## Finding the share of P replaced by Sb that gives Nb2Cd3P4 (P-43m) the wanted density of states near the Fermi level

At what share of P replaced by Sb does Nb2Cd3P4 (P-43m) reach a density of states near the Fermi level of 0.558 states/eV per atom, within 0.005 states/eV per atom? To find out, I run calculations with r2SCAN in VASP. The setup allows runs at 0, 25, 50, 75 and 100 %, with no settings in between or beyond these.

First run: at 25 %, the value is 0.573 states/eV per atom. That is higher than wanted. A second run at 50 %, to find the direction, gives 0.601 states/eV per atom. The straight line through the two latest points crosses the target at roughly 12 %. At 0 %, the nearest setting, the value is 0.560 states/eV per atom. That meets the target: at 0 % the value is 0.560 states/eV per atom, close enough to 0.558 states/eV per atom. The search took three runs.